PBE calculations in the unnamed code are used to find the share of Al replaced by Ga that gives Al3InO6 (R3) a formation energy of -2.16 eV/atom. A result within 0.06 eV/atom counts as a match. Only 0, 33.3, 66.7 and 100 % can be used as settings.

First run: -2.28 eV/atom at 33.3 %. The value lies below the target. A second point is needed. At 0 %, the result is -2.56 eV/atom. The last change took the value further from the target. The next setting is 100 %, in the other direction. It gives -1.71 eV/atom. One result at 33.3 % and one at 100 % lie on either side of the target. The next run is at 66.7 %, in between. It gives -1.99 eV/atom. The search ends without a match. The target of -2.16 eV/atom falls between the results for the neighbouring settings 33.3 % and 66.7 %. Neither result is within the tolerance. The best is 33.3 %, with -2.28 eV/atom. A straight line between them would reach the target at about 47 %.

The table below lists every run in chronological order.

| share replaced (%) | formation energy (eV/atom) |
|---|---|
| 33.3 | -2.28 |
| 0 | -2.56 |
| 100 | -1.71 |
| 66.7 | -1.99 |